The aim is to find, among 11 crystals that contain tin, one with a minimum direct gap of 2.038 eV, within 0.100 eV. Candidates are calculated one after the other with PBEsol in ABINIT 10.8.3. Earlier calculations give the mean nearest-neighbour distance of each candidate:

```
candidate,structure,mean nearest-neighbour distance (Å)
SrSnO3,cubic perovskite,2.201
Ba2TiSnO6,Pmm2,2.129
MoSnPbO6,P312,2.010
Si3SnO8,Pmmm,1.802
SnSiO4,Cmmm,1.837
GeSnO4,Pnc2,1.897
Si3SnO8,C2,1.648
BaGaSnH,P3m1,2.207
BaSn2PbS4,C2/m,2.856
TiSnPb2O6,P4/mmm,2.131
Cd2SnO4,Imma,2.115
```

For crystals that contain tin, earlier results link a larger mean nearest-neighbour distance to a smaller minimum direct gap in most cases. Candidates are chosen with this in mind.

1. Run 1: Cd2SnO4, with a minimum direct gap of 0.251 eV.
2. The result falls short of the target. Next comes Si3SnO8 (C2), whose mean nearest-neighbour distance is smaller at 1.648 Å. Result: 3.545 eV.
3. Fitting a straight line to the last two points places the target near a mean nearest-neighbour distance of 1.862 Å. SnSiO4, with 1.837 Å, is nearest among those left and yields 2.058 eV.

SnSiO4 meets the target of 2.038 eV with 2.058 eV, after three runs.